The goal is to find, among 10 crystals of three elements, one with an effective electron mass of 0.552 mₑ ± 0.020 mₑ. Each candidate is calculated with PBE+D3(BJ) in VASP 6.6.1.

Previous calculations provide the minimum direct gap of every candidate, as listed below.

| candidate | structure | minimum direct gap (eV) |
|---|---|---|
| Sb2Te2S | R3m | 0.44 |
| Sn3Se2S4 | P3m1 | 1.16 |
| InB5N6 | R32 | 3.17 |
| SnPbO2 | P4mm | 1.74 |
| SbSBr | Pnma | 1.80 |
| MoTeSe | P-3m1 | 1.28 |
| Al4Sb3As | P-43m | 0.95 |
| WMoS4 | P-6m2 | 1.55 |
| CdHgCl4 | P-4m2 | 1.89 |
| ScInSe3 | P3m1 | 0.98 |

The choice of candidate follows a trend seen in earlier results for crystals of three elements: a larger minimum direct gap mostly comes with a larger effective electron mass.

First, Sb2Te2S is calculated, giving an effective electron mass of 0.139 mₑ.

Too low. The next candidate, WMoS4, has a larger minimum direct gap of 1.55 eV and gives 0.552 mₑ.

The search therefore ends here, with this crystal as the one sought.